Which of 13 crystals of four elements has a longitudinal speed of sound of 5.31 km/s, within 0.20 km/s? To answer this, we run PBE calculations in the unnamed plane-wave code, one candidate at a time.

We already know the mean atomic mass of all candidates, as the following table shows.

| candidate | mean atomic mass (u) |
|---|---|
| Sr2NbBiO6 (Amm2) | 57 |
| ZrTi2Pb3O9 (P4mm) | 64 |
| Na3SbSe2S2 (Fmm2) | 52 |
| Sc2AlGaN4 (Cm) | 30 |
| CaLaBi2O6 (Fm-3m) | 69 |
| MgZnCdTe3 (P3m1) | 97 |
| Al3Ga3Sb2As4 (Cm) | 69 |
| CaLaAl2O6 (Fm-3m) | 33 |
| SrTi2PbO6 (Pmm2) | 49 |
| Al2InSbP2 (P3m1) | 59 |
| CaHfAl2O6 (P4/mmm) | 37 |
| Zn4SiGe3N8 (P1) | 39 |
| Li2Zn2AsP (P-4m2) | 42 |

Earlier results for crystals of four elements show that those with a higher mean atomic mass mostly have a lower longitudinal speed of sound. I use this to guide the choice.

Our first calculation treats Sr2NbBiO6 and gives a longitudinal speed of sound of 3.76 km/s.

Because the result is too low, we move to a lower mean atomic mass and choose Li2Zn2AsP (42 u). Its result is 5.36 km/s.

This matches 5.31 km/s within the tolerance, so the search ends here after two runs.